## Finding a crystal with a wanted net spin moment per atom among crystals of four elements

We searched 16 crystals of four elements for a net spin moment per atom of 2.04 μB within 0.07 μB, calculating one candidate at a time with r2SCAN in VASP. These calculations use structures relaxed with PBEsol. The table lists the density of states near the Fermi level of each candidate, taken from earlier calculations.

```
candidate    structure  DOS within 0.2 eV of the Fermi level (states/eV per atom)
MnFeCo2Pd4        Pmm2                                                        0.6
Ba2RuSnO6        Fm-3m                                                        0.5
MnFePdPt          Cmmm                                                        0.7
MnFeCoNi          P2/m                                                        0.8
AlRuSb2O6         C2/m                                                        0.2
Fe3Co3Pb2C2      P-4m2                                                        0.6
ZnCrFeNi          P4mm                                                        0.7
MnCoPdPt          P4mm                                                        0.6
MnCo3Sn3Pb          R3                                                        0.6
Co3Pd3PtW        P-4m2                                                        0.7
MnCo3Si3Pb          R3                                                        0.6
MnAl2Pt4Ru        R-3m                                                        0.7
La2ScFeO6       P4/mmm                                                        0.2
MgFePb2O4         Pmmm                                                        0.2
Sr2HfRuO6         C2/m                                                        0.3
TaCoNiRu         F-43m                                                        0.9
```

Earlier results for crystals of four elements show that those with a higher density of states near the Fermi level mostly have a larger net spin moment per atom, which guides the choice. The search begins with MgFePb2O4, at 0.44 μB. Since the value is too low, we pick MnFePdPt with its higher density of states near the Fermi level (0.7 states/eV per atom) and obtain 1.94 μB. Too low. Next is MnFeCoNi, with the higher density of states near the Fermi level of 0.8 states/eV per atom, giving 2.07 μB. That is within tolerance. This crystal is the one looked for, and the search ends.